**Screening of crystals that contain sulfur for effective electron mass**

Calculations with MVS in VASP are used to search 8 crystals that contain sulfur for an effective electron mass of 0.239 mₑ, within 0.010 mₑ. One candidate is calculated at a time. The calculations were performed on structures that had been relaxed beforehand with HSE06.

For each candidate, the band gap is already known from previous calculations and is listed below.

| candidate | structure | band gap (eV) |
|---|---|---|
| Be8S7O | Imm2 | 3.475 |
| GeSnS4 | I-4 | 3.342 |
| AlAuS2 | I-42d | 1.902 |
| Be4SO3 | Imma | 5.106 |
| Ag2HgSiTe3S | Cm | 1.355 |
| Al2CuAuS4 | I-4 | 2.176 |
| Ag3Te2C3SN3 | Cm | 2.738 |
| Zn2SeS | P-4m2 | 2.884 |

Among crystals that contain sulfur, a larger band gap has in earlier results mostly gone with a larger effective electron mass. The choice of candidates is guided accordingly.

The first candidate is Ag2HgSiTe3S, whose effective electron mass comes out as 0.206 mₑ.

Since the result falls short of the target, the next candidate should have a larger band gap. This is AlAuS2 (1.902 eV), which gives 0.236 mₑ.

The crystal sought has thus been found after two runs.